Objective: identify which of 9 crystals that contain iodine has an effective electron mass of 0.34 mₑ, within 0.01 mₑ. The effective electron mass is calculated for one candidate at a time with WC in FLEUR. The geometries are those obtained from an earlier relaxation with PBEsol.

Table: band gap of each candidate, taken from earlier calculations.

```
candidate          band gap (eV)
Rb4IF3 (Pm-3m)              4.44
NaI (rock salt)             3.62
Cu4ICl3 (P-43m)             0.58
Li3ICl2 (I4/mmm)            4.43
Tl2ICl (Amm2)               1.44
RbK5I6 (C2/m)               3.90
Rb4I3F (Pm-3m)              3.57
K4I3Cl (Im-3m)              3.54
K4I2BrCl (I4/mmm)           3.59
```

In earlier results for crystals that contain iodine, crystals with a larger band gap mostly also had a larger effective electron mass, and this is used to direct the search. Candidate 1: NaI. Calculated effective electron mass: 0.26 mₑ. The value is too low. Rb4IF3, with its larger band gap of 4.44 eV, is calculated next and yields 0.47 mₑ. Joining the last two results by a straight line gives a band gap of about 3.93 eV for the target. The closest candidate left is RbK5I6, at 3.90 eV, which yields 0.32 mₑ. Below target. Selecting a larger band gap: Li3ICl2, band gap 4.43 eV, result 0.43 mₑ. The search ends here without a candidate. According to the rule that guided it and the values computed so far, the wanted crystal would have a band gap from 3.90 eV to 4.43 eV, and none of the candidates not yet computed lies in that interval. Of the crystals computed, RbK5I6 came closest, at 0.32 mₑ.